# Screening crystals of space group C2/m for a set formation energy

The task: find, among 11 crystals of space group C2/m, a crystal whose formation energy comes within 0.090 eV/atom of -3.463 eV/atom. SIESTA 5.4.2 computes one candidate after the other with optB88-vdW.

The search can draw on the mean atomic mass, known for all candidates and listed below.

\begin{tabular}{lr}
\hline
candidate & mean atomic mass (u) \\
\hline
TaNbV2O8 & 41.98 \\
HfW3O8 & 71.50 \\
TaNb4As5 & 92.72 \\
Ta5MoC6 & 89.40 \\
AgBiCl4 & 76.44 \\
YAlGaN3 & 37.94 \\
TaNb4N5 & 62.26 \\
HfSnO4 & 60.20 \\
Y2Si2O7 & 31.45 \\
TiRu3O8 & 39.92 \\
TaNb4P5 & 70.74 \\
\hline
\end{tabular}

The search draws on a trend in earlier results for crystals of space group C2/m. Those with a higher mean atomic mass mostly show a higher formation energy.

1. The search starts with TiRu3O8. Its formation energy is -1.898 eV/atom.
2. To bring the value down, we try Y2Si2O7, with a mean atomic mass of 31.45 u, which is lower. It returns -3.460 eV/atom.

That matches the target of -3.463 eV/atom, and the search ends after two runs.